### Selection among films that contain tungsten by surface energy

We search 14 films that contain tungsten for a surface energy of 3.647 J/m², allowing a tolerance of 0.100 J/m². Each candidate is treated individually with VASP at the LDA level.

The following table gives the mean nearest-neighbour distance of the candidates, taken from previous calculations.

| candidate | crystal structure | film | mean nearest-neighbour distance (Å) |
|---|---|---|---|
| WN(11-20) | WC type | 8.5 Å | 2.112 |
| Al5W(10-10) | P6_322 | 8.4 Å | 2.638 |
| WMoSi4(100) | C2/m | 11.7 Å | 2.537 |
| AgW2(001) | Fmmm | 13.9 Å | 2.671 |
| TaW5(100) | P2/m | 8.2 Å | 2.580 |
| IrWO4(010) | Cmmm | 13.3 Å | 1.947 |
| RuWN2(11-20) | P3m1 | 4.2 Å | 1.934 |
| W3Mo(010) | Cmmm | 6.7 Å | 2.658 |
| WSi2(0001) | P6_222 | 11.0 Å | 2.483 |
| Al2W(100) | Cmmm | 5.5 Å | 2.656 |
| AlCoW(0001) | P3_112 | 6.4 Å | 2.432 |
| VWO4(010) | Cmmm | 13.5 Å | 1.896 |
| NbWO4(100) | Cmmm | 10.4 Å | 1.949 |
| NbWB2(010) | Amm2 | 9.6 Å | 2.057 |

Earlier results for films that contain tungsten show that those with a larger mean nearest-neighbour distance mostly also have a higher surface energy. This tendency guides the choice of candidates. For the first candidate, WSi2(0001), the calculation yields 2.279 J/m². The result being too low, the search proceeds to AgW2(001), whose mean nearest-neighbour distance of 2.671 Å is larger. It returns 4.149 J/m². A linear estimate places the target at a mean nearest-neighbour distance of about 2.621 Å. Among the candidates still available, Al5W(10-10) (2.638 Å) lies nearest and returns 2.263 J/m². This result is too low, so a crystal with a larger mean nearest-neighbour distance is chosen next: W3Mo(010), with a mean nearest-neighbour distance of 2.658 Å. It gives 3.615 J/m². The target is reached by W3Mo(010), which gives 3.615 J/m², after four runs in total.